Finding the pressure that gives ZrTiS4 (P-4m2) a chosen mean nearest-neighbour distance

Using LDA in VASP 6.6.1, we look for the pressure at which ZrTiS4 (P-4m2) has a mean nearest-neighbour distance of 2.4427 Å, give or take 0.0030 Å. The available settings are 0, 4, 8, 12 and 16 GPa. Calculations at any other setting cannot be requested.

At 0 GPa, the first calculation gives 2.4593 Å. The next run uses 4 GPa. It was chosen because the value so far is too high and because pressure usually brings the atoms closer together. The result is 2.4419 Å. Since this is close enough to 2.4427 Å, within the tolerance, no further runs are needed. The search took two runs in total.